For AlRu (CsCl type), the isotropic strain is sought at which the pressure amounts to 3.8 GPa, with a tolerance of 1.0 GPa. Calculations with PBEsol in the unnamed code serve to find it. The settings open to calculation are restricted to -3, -2.5, -2, -1.5, -1, -0.5, +0.5, +1, +1.5, +2, +2.5 and +3 %.

At +1 %, the first run yields −6.1 GPa. Because the current result is too low and compressing the lattice raises the pressure, the search proceeds to −2 %. The value found there is 15.1 GPa.

From a straight line through the two most recent results, the target is expected at about −0.40 %. At −0.5 %, the closest setting available, 3.4 GPa is obtained. This is within the tolerance, and the search ends.